We want the strain along [100] under uniaxial stress at which the transverse strain of MgZnO2 (Pmc2_1) comes to −0.61 %, give or take 0.06 %. Calculations with PBEsol in VASP should tell us. We can run the calculations at -1.6, -0.8, +0.8 and +1.6 % and at no other settings.

Our first run is at +0.8 %. It comes out at −0.30 %. So far the result is too high. We know that a crystal that is stretched in one direction usually shrinks across it, so that points to +1.6 % as the next setting. It gives −0.61 %. The search ends here, since this is within the tolerance. Total: two runs.